A crystal with a maximum zone-centre phonon frequency without LO shift of 391.21 cm⁻¹, within 30.00 cm⁻¹, is sought among 17 crystals that contain bismuth. One candidate at a time is calculated with SevenNet-0 in SevenNet. The volume per atom of each candidate is known from earlier calculations. The values are listed below.

```
candidate     structure  volume per atom (Å³)
MgRuBiP             R3m                 22.47
VMnBi2            P-3m1                 23.02
Bi4PIO4            C2/m                 19.78
ScSn2BiO6          Amm2                 15.78
AlBi3O6            Imm2                 14.84
Sc2TiBiO6            R3                 12.76
TaOsBi2O8           I-4                 13.85
NaTi4BiO8           R3m                 12.35
Sc4GaInBi2N8       Cmmm                 12.81
TaPb2BiO6          Amm2                 17.74
Sc2FeBiO6            R3                 12.67
Ba2NbBiO6          Pmm2                 18.32
Al4Bi2SbP          P3m1                 29.01
Ca3BiPO8            R3m                 14.27
GeBiSbTe4         I-4m2                 33.74
AgAu2Bi           F-43m                 21.09
La2TiBiO6        P4/mmm                 15.08
```

For crystals that contain bismuth, earlier results link the volume per atom to the maximum zone-centre phonon frequency without LO shift. Those with a larger volume per atom mostly have a lower maximum zone-centre phonon frequency without LO shift. The search makes use of this trend.

Starting with La2TiBiO6, the result is 700.23 cm⁻¹. Too high a result calls for a larger volume per atom. The candidate VMnBi2, at 23.02 Å³, gives 206.48 cm⁻¹. Drawing a straight line through the last two results gives a volume per atom near 20.05 Å³. Bi4PIO4, with a volume per atom of 19.78 Å³, is the nearest candidate left and yields 416.70 cm⁻¹. This crystal meets the target within the tolerance. The search is complete.